Biaxial strain in the (010) plane and the band gap of GaInS3 (Cm)

PBEsol calculations in GPAW locate the biaxial strain in the (010) plane that gives GaInS3 (Cm) a band gap of 0.947 eV, within 0.009 eV. These calculations use structures previously relaxed with LDA. The setup permits calculations at -0.75, 0, +0.75 and +1.5 % and at no other settings.

The first run, at 0 %, gives 1.003 eV. That lies above the target. One run cannot show which way to move, so the next run goes to -0.75 % and gives 1.058 eV. A linear estimate from the last two results points to roughly +0.76 %, so the next run goes to +0.75 %, the closest available setting, and returns 0.943 eV. This lies within the tolerance around the target of 0.947 eV, so the search stops after three runs.

All runs described so far appear in the table below in the order they were made.

| strain (%) | band gap (eV) |
|---|---|
| 0 | 1.003 |
| -0.75 | 1.058 |
| 0.75 | 0.943 |